Biaxial strain in the (010) plane needed for a given density in PdPt3Si3Ge (Pm)

For PdPt3Si3Ge (Pm), the aim is to locate the biaxial strain in the (010) plane at which the density equals 11.67 g/cm³ within 0.01 g/cm³. The runs below were done with AM05 in VASP 6.6.1. For this question the available runs cover -0.5, 0, +0.5 and +1 % only.

At 0 %, the starting point, the calculation yields 11.72 g/cm³. Given that stretching a crystal usually lowers its density, a result that is too high calls for a move toward +1 %. The run there gives 11.63 g/cm³. A straight line through the last two runs reaches the target at about +0.56 %. The nearest available setting is +0.5 %, which gives 11.67 g/cm³. This result lies within the tolerance, and the search ends.

For reference, every run mentioned so far appears below, in the sequence in which it was performed.

| strain (%) | density (g/cm³) |
|---|---|
| 0 | 11.72 |
| 1 | 11.63 |
| 0.5 | 11.67 |